Working out the biaxial strain in the (001) plane needed for a given density in Ta5Pt3Si8 (Pm)

We used VASP with r2SCAN to work out which biaxial strain in the (001) plane gave Ta5Pt3Si8 (Pm) a density of 11.722 g/cm³, allowing 0.010 g/cm³ either way. Only the settings 0, +0.75, +1.5 and +2.25 % are admissible for the calculations.

We started at 0 % and got 11.802 g/cm³.

Since stretching a crystal usually lowers its density, and our value was too high, we went to +1.5 % next. It came out at 11.635 g/cm³.

A straight line through the last two runs reached the target at about +0.72 %. The nearest setting available was +0.75 %, and it gave 11.718 g/cm³.

So we had hit the target within the tolerance and stopped.